This search aims to identify, among 10 crystals of space group P4/mmm, one whose net spin moment per atom equals 0.38 μB within 0.07 μB. The net spin moment per atom of each candidate is computed individually with PBE in Quantum ESPRESSO 7.5. The crystal structures had been relaxed with PBEsol beforehand.

The following table gives, for each candidate, the density of states near the Fermi level taken from earlier calculations.

```
candidate  DOS within 0.2 eV of the Fermi level (states/eV per atom)
Sr2NbRuO6                                                       0.24
La2CoSiO6                                                       0.20
Ba2TaFeO6                                                       0.24
In2CoCu                                                         0.39
Mn3NiP                                                          0.87
CsTiICl2                                                        0.72
Co5Si3Ge2                                                       0.61
Mn3NiN                                                          0.88
Mn3NiAs                                                         0.78
FePd6Pt                                                         1.11
```

Earlier results show a trend for crystals of space group P4/mmm: those with a higher density of states near the Fermi level mostly have a larger net spin moment per atom. Candidates are chosen with this in mind.

The first candidate is Sr2NbRuO6, with a calculated net spin moment per atom of 0.11 μB.

This is below the target, so a crystal with a higher density of states near the Fermi level is taken next. The choice is Co5Si3Ge2, whose density of states near the Fermi level is 0.61 states/eV per atom, and it gives 0.27 μB.

The straight line defined by the two most recent results reaches the target at a density of states near the Fermi level near 0.86 states/eV per atom. Accordingly, Mn3NiP is calculated next, its density of states near the Fermi level of 0.87 states/eV per atom being the closest among those left. The result is 1.85 μB.

A linear estimate through the last two points indicates a density of states near the Fermi level of about 0.63 states/eV per atom for the target. The remaining candidate nearest to this is CsTiICl2, at 0.72 states/eV per atom, which gives 0.40 μB.

With this result inside the tolerance, the search identifies this crystal as the one sought.